The question is at which biaxial strain in the (10-10) plane the density of AlB4N5 (R3m) comes to 3.25 g/cm³ to within 0.01 g/cm³. It is answered by calculations with GFN1-xTB in tblite. The protocol allows calculations at -2, -1, 0, +1 and +2 % and at no intermediate or further settings.

At 0 % the first result is 3.36 g/cm³. The current result is too high. It is known that stretching a crystal usually lowers its density, so the search moves to +1 %, where the value is 3.31 g/cm³. On a linear estimate the target lies at about +2.2 %. Of the settings available, +2 % is nearest. It gives 3.25 g/cm³. That lies within the tolerance, and no further runs are needed.